At which pressure does the mean nearest-neighbour distance of Pb2TeSe (P4/mmm) reach 3.1778 Å, to within 0.0030 Å? We answer this with PBE calculations in VASP. Runs are possible only at the following settings: 0, 1, 2 and 3 GPa.

At 0 GPa, the first result is 3.2040 Å. So far the result is too high, and pressure usually brings the atoms closer together. That points to 1 GPa as the next setting. It gives 3.1798 Å. That is within the tolerance, which ends the search after two runs.